**Finding the pressure at which YSc2Al3O9 (Cmmm) reaches a target density**

At what pressure does YSc2Al3O9 (Cmmm) reach a density of 4.511 g/cm³, within 0.009 g/cm³? Calculations with SevenNet-0 in SevenNet 0.13.0 can answer that, as follows. Only the following settings can be run: 0, 2, 4 and 6 GPa.

At 0 GPa the result is 4.439 g/cm³.

Here it helps to recall that pressure raises the density. The value is currently too low, so the next run uses 4 GPa and gives 4.530 g/cm³.

With the target between the values at 0 GPa and 4 GPa, the next setting is 2 GPa. The result is 4.486 g/cm³.

The neighbouring settings 2 GPa and 4 GPa give results on either side of 4.511 g/cm³, but both miss the tolerance, and there is nothing in between to try. The better of the two is 4 GPa, with 4.530 g/cm³. Linear interpolation between them suggests the target would be reached at about 3.1 GPa.